# The density of crystals that contain gold: a search for a given value

Among 11 crystals that contain gold, a crystal with a density of 11.792 g/cm³, within 0.200 g/cm³, was sought. Candidates were calculated one after another with PBE in GPAW 26.7.0.

The following table lists the known mean atomic mass of each candidate.

| candidate | mean atomic mass (u) |
|---|---|
| AgAuPb4 (I422) | 189 |
| CuAgAu2Sn2 (Cmcm) | 134 |
| AgAu3S2 (C2/m) | 127 |
| LuAuGe (P6_3mc) | 148 |
| LiMg2Au (Heusler) | 63 |
| Al3In3Co2CuAu (Pm) | 80 |
| Cu2AgAuSn4 (P3m1) | 113 |
| CsRbAu2 (Heusler) | 153 |
| LaAlAu3Sn (P2/m) | 146 |
| ScZn2Au (Heusler) | 93 |
| GaAuBi2 (P4/mmm) | 171 |

Previous results for crystals that contain gold indicated that the mean atomic mass and the density mostly rose together, with a higher mean atomic mass usually meaning a higher density. This informed the selection. First, Cu2AgAuSn4 was calculated, with a result of 8.749 g/cm³. As the result lay below the target, GaAuBi2 was taken next for its higher mean atomic mass of 171 u, and it gave 11.349 g/cm³. From the last two results, a straight line suggested a mean atomic mass of about 181 u. Among those left, AgAuPb4 was nearest at 189 u, and its result was 11.673 g/cm³. The search therefore ended with this crystal, which came within the tolerance of the target.